Determination of the pressure that gives NiCu (R-3m) a specified volume per atom

For NiCu (R-3m), the pressure is sought at which the volume per atom equals 11.21 Å³ within a tolerance of 0.01 Å³. The volume per atom is calculated with EAM using LAMMPS. Calculations are available only at 0, 1.5, 3 and 4.5 GPa.

A first calculation at 0 GPa yields 11.41 Å³. The value obtained so far is too high. Since pressure lowers the volume per atom, the next setting is 3 GPa, which gives 11.21 Å³. This lies within the tolerance, and no further runs are required.